Which of 14 crystals of space group P-6m2 that contain sulfur has a band gap of 0.68 eV, within 0.09 eV? The band gap is calculated with HSE06@PBE in GPAW, one candidate at a time. Before these calculations, the structures had been relaxed with another method, PBEsol.

For all candidates the mean atomic mass is known beforehand. The table below gives it.

| candidate | mean atomic mass (u) |
|---|---|
| Y2GaInS6 | 55 |
| HgPb5S6 | 119 |
| CdPb4S5 | 110 |
| Na3LiS4 | 26 |
| Ca3SeS2 | 44 |
| YNbSN2 | 48 |
| NaLiS2 | 24 |
| Ba3SeS2 | 93 |
| Mg3CdS4 | 39 |
| Y2Se2S | 74 |
| Mg3ZnS4 | 33 |
| MgPbSeS | 86 |
| GaInBi2S6 | 79 |
| CdZnS2 | 60 |

To choose among the candidates, we use what earlier results for crystals of space group P-6m2 that contain sulfur show: a higher mean atomic mass mostly comes with a smaller band gap. The search starts with Na3LiS4, which gives 2.20 eV. Since the result lies above the target, we turn to a crystal with a higher mean atomic mass. This is GaInBi2S6, at 79 u, and it gives 0.91 eV. A straight line through the last two results puts the target at a mean atomic mass of about 88 u. Of the candidates left, MgPbSeS comes nearest (86 u), and it gives 1.14 eV. The result for MgPbSeS moved away from the target, against the rule of thumb, so the mean atomic mass is not all that counts. The search continues. Since the result lies above the target, we turn to a crystal with a higher mean atomic mass. This is CdPb4S5, at 110 u, and it gives 0.60 eV. This crystal is the one that was looked for, so the search ends here.